## A target maximum zone-centre phonon frequency without LO shift among crystals of three elements

Calculations with PBE+D3(BJ) in SIESTA are used to find which of 13 crystals of three elements reaches a maximum zone-centre phonon frequency without LO shift of 241.90 cm⁻¹, within 20.00 cm⁻¹. We go through the candidates one by one.

Earlier calculations provide a useful starting point. The table lists the bulk modulus of every candidate.

| candidate | structure | bulk modulus (GPa) |
|---|---|---|
| Li2CuBr3 | P-3m1 | 38.54 |
| BiSbI6 | R3 | 14.36 |
| Mg3GeO4 | Cmmm | 140.06 |
| Rb3BrCl2 | P-6m2 | 16.04 |
| MgCu2Se2 | P-4m2 | 74.43 |
| Mg3Ag2S4 | P-43m | 53.61 |
| MgZn3Se4 | Pmm2 | 54.78 |
| Al2SbAs | P3m1 | 61.63 |
| Mg2AsCl | R3m | 27.24 |
| ZnSiN2 | R-3m | 256.96 |
| Na2Cd3Te4 | P-43m | 31.19 |
| SiSnC2 | P6_3mc | 157.33 |
| BiSbSe3 | R3m | 46.10 |

For crystals of three elements, earlier results suggest a pattern. Where the bulk modulus is higher, the maximum zone-centre phonon frequency without LO shift is mostly higher as well. We let this guide the search.

We start the search with MgCu2Se2 and obtain 305.90 cm⁻¹. Too high. To bring the value down, we move to a lower bulk modulus. The next candidate is Mg3Ag2S4 with 53.61 GPa, and it gives 341.91 cm⁻¹. This is a setback. Mg3Ag2S4 lands further from the target, contrary to the rule of thumb, which shows that the bulk modulus is not the only factor. We keep searching. We are above the target, so the next crystal should have a lower bulk modulus. Rb3BrCl2 fits, with 16.04 GPa, and gives 164.57 cm⁻¹. A linear estimate from the last two results points to a bulk modulus of about 32.42 GPa. Among the remaining crystals, Na2Cd3Te4 is closest at 31.19 GPa, and it yields 231.05 cm⁻¹. That value is near enough to the target, and we stop here with this crystal.